### Crystals of space group I4/mcm screened by density

The question was which of 10 crystals of space group I4/mcm had a density of 7.016 g/cm³, within 0.100 g/cm³. It was answered by CHGNet 0.3.0 calculations in the chgnet package, one candidate after another.

Each candidate's mean atomic mass was known beforehand, as listed here.

\begin{tabular}{lr}
\hline
candidate & mean atomic mass (u) \\
\hline
Nb5Ge3 & 85 \\
MnSn2 & 97 \\
MnFe4B2P & 41 \\
Zr2Ga & 84 \\
EuTiO3 & 50 \\
MnGe2 & 67 \\
MnSi2 & 37 \\
CaPdF4 & 37 \\
RuPbO3 & 71 \\
AlTlH4 & 39 \\
\hline
\end{tabular}

Candidates were chosen using a trend seen in earlier results for crystals of space group I4/mcm, where a higher mean atomic mass mostly came with a higher density.

The search started from Nb5Ge3, which gave 8.298 g/cm³. The result was above the target, and the next candidate was chosen with a lower mean atomic mass. This was MnGe2 (67 u), which gave 7.644 g/cm³. A linear estimate from the last two results placed the target near a mean atomic mass of 50 u. The closest remaining candidate was EuTiO3, at 50 u, which gave 6.806 g/cm³. The search closed without a result. From the values obtained and the rule that guided the choice of candidates, the mean atomic mass sought lay between 50 u and 67 u. Of the candidates still untried, none fell between these limits. Among the crystals computed, EuTiO3 was closest, at 6.806 g/cm³.